The question is which of 15 crystals of three elements has a mean nearest-neighbour distance of 2.224 Å, within 0.030 Å. The mean nearest-neighbour distance was calculated for one candidate at a time, with r2SCAN in GPAW 26.7.0.

The mean atomic mass is already known for all candidates:

```
candidate                  mean atomic mass (u)
VRh2Sn (I4/mmm)                              94
MnCo2Si (Heusler)                            50
Ba3SiO (Pm-3m)                               91
TaNbAs4 (P2/m)                               96
HfMoN2 (P4/mmm)                              76
AlGa7P8 (P3m1)                               48
HfSnO3 (cubic perovskite)                    69
PtRhMo6 (P4/mmm)                            109
CaMnO3 (Pnma)                                29
GeSiC2 (P3m1)                                31
Nb2CuRu (P4/mmm)                             88
Hg3TeS2 (P3m1)                              132
VWN2 (Pmm2)                                  66
PdPtS2 (I4_122)                              91
LiGa2Au (Heusler)                            86
```

The choice of the next candidate is guided by earlier results for crystals of three elements, in which a higher mean atomic mass mostly coincided with a larger mean nearest-neighbour distance.

The calculation for TaNbAs4, the first candidate, gives 2.605 Å. The value is too high. Moving to a lower mean atomic mass, the next candidate was VWN2, with 66 u, and it gave 2.119 Å. A linear estimate from the last two points places the target near a mean atomic mass of 72 u. The closest remaining candidate is HfSnO3, at 69 u, which yielded 2.232 Å. With this result, the crystal sought has been found, after three runs.